This section searches 15 crystals of space group Immm for one with a maximum zone-centre phonon frequency without LO shift of 971.7 cm⁻¹, within 30.0 cm⁻¹, calculating one candidate at a time with PBEsol in the unnamed code.

The table below lists the volume per atom of each candidate, taken from earlier calculations.

| candidate | volume per atom (Å³) |
|---|---|
| InCoAu2Sn2 | 19.238 |
| Hf3PbO8 | 12.887 |
| Ge3Se2S | 20.668 |
| Lu2TaN3O | 13.030 |
| SiGe2SnO8 | 9.730 |
| Na3Ag2Cl5 | 21.105 |
| Ge3SnO8 | 10.123 |
| La5As4P | 28.146 |
| Zr3SnO8 | 12.611 |
| SiSnPb2O8 | 11.985 |
| AuPd2 | 15.339 |
| KNa2Cl3 | 24.912 |
| CrB4 | 7.277 |
| Sc3In2N5 | 11.718 |
| HfNbSi2 | 16.237 |

In earlier results for crystals of space group Immm, those with a larger volume per atom were mostly the ones with a lower maximum zone-centre phonon frequency without LO shift. This is used to pick the next candidate.

1. For Ge3SnO8, the first candidate, the result is 819.1 cm⁻¹.
2. Too low. Moving to a smaller volume per atom, the next choice is CrB4 (7.277 Å³), which yields 962.2 cm⁻¹.

That is close enough to 971.7 cm⁻¹, so the search stops after two runs.